At which strain along [0001] under uniaxial stress does the minimum direct gap of ZrSi3O8 (P3) reach 8.944 eV, within 0.010 eV? We answer this with GLLB-SC calculations in GPAW. The geometries used here were relaxed with r2SCAN in a separate step. Runs are restricted to -0.8, 0, +0.8 and +1.6 %, and no other settings can be requested.

A first run at +1.6 % yields 8.767 eV.
Since the first run already sat at the end of the range and fell short of the target, only settings on one side are left. Next is +0.8 %: 8.854 eV.
A straight line through the two latest runs hits the target near −0.03 %, so the next run is at 0 %. It gives 8.941 eV.
This is within tolerance: 0 % gives 8.941 eV against a target of 8.944 eV, after three runs.